Question: which strain along [001] under uniaxial stress gives CaF2 (fluorite) a volume per atom of 14.178 Å³, within 0.008 Å³? It is answered by runs with MACE-MPA-0 in MACE. At settings other than -1, -0.5, 0, +0.5 and +1 %, no runs are possible.

The first run, at 0 %, gives 14.114 Å³.

Known from physics: stretching a crystal usually gives it more volume. With the current value too low, the search moves to +0.5 % and obtains 14.155 Å³.

By a linear estimate from the last two runs, the target lies near +0.78 %. The closest setting available, +1 %, gives 14.196 Å³.

Neither +0.5 % nor +1 % gives a result within the tolerance, although the target of 14.178 Å³ lies between them and no setting exists in between. The nearer one is +1 %, which gives 14.196 Å³. Interpolating linearly, the target would be reached at about +0.78 %.